Sought is a crystal among 10 crystals that contain titanium whose formation energy is -0.3051 eV/atom (within 0.0700 eV/atom). Candidates are calculated one after the other with SevenNet-l3i5, using SevenNet.

For reference, mean nearest-neighbour distance is listed below for all candidates, taken from calculations made earlier.

| candidate | structure | mean nearest-neighbour distance (Å) |
|---|---|---|
| Hf2Ti2CN3 | R-3m | 2.2010 |
| HfTiO4 | P4/mmm | 2.1364 |
| Sr2TiSnO6 | Fm-3m | 2.1515 |
| SrCaTi2O6 | Imm2 | 2.0320 |
| TiTaW2Si4 | Pmm2 | 2.5863 |
| ZrHfTiGeO8 | P2 | 1.9426 |
| TiAl2GaO6 | R3 | 1.9178 |
| Ti2GeSnO6 | Fm-3m | 2.1192 |
| CaTi2O5 | Cmcm | 1.8769 |
| Zr2HfTiS8 | Amm2 | 2.4471 |

Previous calculations on crystals that contain titanium mostly show a higher formation energy for those with a larger mean nearest-neighbour distance. The search was guided accordingly.

1. Ti2GeSnO6 is calculated first, and its formation energy comes out as -2.0553 eV/atom.
2. Too low a value is found, so the search moves to a larger mean nearest-neighbour distance. For TiTaW2Si4, with 2.5863 Å, -0.2945 eV/atom is obtained.

The target of -0.3051 eV/atom is met within the tolerance, so this crystal is the one that was looked for.